We searched 9 crystals that contain arsenic for a mean nearest-neighbour distance of 1.74 Å (within 0.01 Å). The mean nearest-neighbour distance of each candidate was computed in turn with r2SCAN in VASP. Below, the candidates are listed together with their known mean atomic mass.

```
candidate,mean atomic mass (u)
ScAsO4 (I-4),31
Zn3Cd3As4 (P-42m),83
In3AgAs2Se2 (P-4m2),95
Nb3AsP2 (Cm),69
LiLaCdAs2 (Pmmm),82
LaRhAs (I4_1md),106
Ga4In2As5P (Cm),76
AlIn3As4 (Amm2),84
Al2Ga3Sb4As (Cm),83
```

Earlier results for crystals that contain arsenic show that those with a higher mean atomic mass mostly have a larger mean nearest-neighbour distance, and we use this to guide the choice among them.

Calculating AlIn3As4 first, we find a mean nearest-neighbour distance of 2.55 Å. The result exceeds the target, which points to a lower mean atomic mass. We therefore take ScAsO4 (31 u) and obtain 1.73 Å. That result lies within the tolerance, which makes this crystal the one sought. The search took two runs in total.